At which biaxial strain in the (110) plane does the minimum optical phonon frequency of NiSi2 (fluorite) reach 287.17 cm⁻¹, within 2.00 cm⁻¹? This is answered with PBEsol calculations in VASP. Runs are available only at 0, +0.75, +1.5 and +2.25 %.

The search begins at 0 %, with a result of 310.43 cm⁻¹.

Run one sat at the edge of the available settings and came out too high. With one side left to search, +1.5 % is next. Result: 288.41 cm⁻¹. The target is 287.17 cm⁻¹, and this result is within tolerance. The search ends after two runs.